For Co2Pd (Immm), the mean nearest-neighbour distance depends on the biaxial strain in the (001) plane. Runs with PBEsol in VASP 6.6.1 find the biaxial strain in the (001) plane that gives 2.511 Å, within 0.002 Å. The choice of setting is limited to -3, -1.5, 0, +1.5 and +3 %.

At 0 %, the first run gives 2.487 Å.

The value so far is too low. Since stretching a crystal usually moves its atoms apart, the next setting is +1.5 %. It gives 2.505 Å.

The value moved toward the target but did not reach it. So the run at +3 % goes further. It gives 2.515 Å.

The target 2.511 Å falls between two neighbouring settings, +1.5 % and +3 %. Neither result is within the tolerance. The search stops here. The nearest result comes from +3 % and is 2.515 Å. Interpolating linearly, the target would be reached at about +2.4 %.